Which of 13 crystals of space group P4/mmm has a volume per atom of 14.1 Å³, within 0.2 Å³? We calculate the volume per atom one candidate at a time with PBEsol in GPAW.

Each candidate's mean atomic mass is already available, as shown below.

```
candidate	mean atomic mass (u)
Sr2TiBiO6	52.8
Al2CoIr	76.3
BaAl2PbO6	49.4
TiPt	121.5
ScTiCu2	55.0
Ba2GePbO6	65.0
La2YAlO6	49.0
Fe9Ni2Pt	67.9
CdPbO2	87.9
LuTiH4	37.8
TiNbPb2O6	65.1
Sn4Te3Se	117.1
Ta3Pt5W2	188.6
```

Among crystals of space group P4/mmm, a higher mean atomic mass has mostly gone with a larger volume per atom in earlier results. We use this to pick candidates. Starting with Ta3Pt5W2, we obtain a volume per atom of 15.6 Å³. To bring the value down, the search moves to a lower mean atomic mass and takes TiPt (121.5 u), which gives 15.4 Å³. The result is above the target. Next is Sn4Te3Se, with a lower mean atomic mass of 117.1 u, giving 29.8 Å³. The result for Sn4Te3Se breaks the rule of thumb, a reminder that the mean atomic mass is not the only factor. The search continues. To bring the value down, the search moves to a lower mean atomic mass and takes LuTiH4 (37.8 u), which gives 8.4 Å³. Drawing a straight line through the latest two results gives a mean atomic mass of about 58.9 u. We calculate ScTiCu2 (55.0 u) and obtain 15.3 Å³. By a linear estimate the target lies at a mean atomic mass of about 52.0 u. Sr2TiBiO6 (52.8 u) is the nearest candidate left and gives 14.0 Å³. This crystal fits the search, and no further candidates need to be checked.